The task: find the biaxial strain in the (0001) plane at which the density of ZnSiN2 (R3m) comes to 4.94 g/cm³, within 0.02 g/cm³. The runs use PBEsol in VASP. We may pick from -2.4, -1.2, 0, +1.2 and +2.4 %. No other setting can be run.

At 0 %, the first run gives 4.82 g/cm³. We know that stretching a crystal usually lowers its density. The current value is too low. This points to -2.4 % as the next setting. The result is 5.00 g/cm³. By a straight line through the last two points, the target lies at about -1.6 %. The run at -1.2 %, the nearest setting, gives 4.91 g/cm³. The search ends without a match. Settings -2.4 % and -1.2 % are neighbours, and 4.94 g/cm³ falls between their results. Both miss the tolerance. Of the two, -1.2 % comes closest at 4.91 g/cm³. Linear interpolation puts the target near -1.6 %.